# FeNi5O6 (C2/m): finding the biaxial strain in the (001) plane that gives the wanted mean nearest-neighbour distance

The question here is which biaxial strain in the (001) plane gives FeNi5O6 (C2/m) a mean nearest-neighbour distance of 2.102 Å, within 0.002 Å. I calculated it with SevenNet-0 in SevenNet. The only settings available for runs are -1, 0, +1 and +2 %.

At -1 % the result is 2.097 Å. The result so far is too low. Since stretching a crystal usually moves its atoms apart, I moved to 0 %, which gives 2.105 Å. I stopped here without a setting that works. The neighbours -1 % and 0 % give results on either side of 2.102 Å, and neither falls within the tolerance. 0 % comes closest with 2.105 Å. Interpolating linearly between them gives about -0.4 %.